## Searching films that contain aluminium for a chosen ionisation energy

The task: find, among 10 films that contain aluminium, a crystal whose ionisation energy comes within 0.1 eV of 5.4 eV. GPAW computes one candidate after the other with PBE0@PBE. Before these calculations, PBEsol relaxes the crystal structures.

Earlier calculations already give the band gap of each candidate, listed below.

| candidate | crystal structure | film | band gap (eV) |
|---|---|---|---|
| LaAlO3(11-20) | R-3c | 10.7 Å | 6.236 |
| Al2In2As3P(010) | Cm | 8.2 Å | 2.465 |
| Al2AsP(11-20) | R3m | 11.8 Å | 2.387 |
| Al6Sb3AsP2(010) | Cm | 18.6 Å | 1.584 |
| Li3Al2GaO6(100) | C2/m | 13.0 Å | 4.906 |
| AlInAsP(010) | Pm | 10.2 Å | 2.114 |
| TaAlO4(010) | Pbcn | 11.3 Å | 6.050 |
| YAlN2(11-20) | P3m1 | 8.6 Å | 3.541 |
| AlInAs2(11-20) | R3m | 10.4 Å | 2.047 |
| GaAl3N4(100) | Pmn2_1 | 6.3 Å | 4.531 |

Earlier data on films that contain aluminium suggest that the band gap and the ionisation energy rise together: a larger band gap mostly comes with a higher ionisation energy. The choice of candidates follows this.

Li3Al2GaO6(100) goes first, with an ionisation energy of 6.7 eV. To bring the value down, we try Al2In2As3P(010), with a band gap of 2.465 eV, which is smaller. It returns 5.9 eV. Too high. We turn to Al6Sb3AsP2(010), whose band gap is smaller at 1.584 eV, and obtain 5.4 eV. The result meets the target of 5.4 eV, so this crystal is the answer.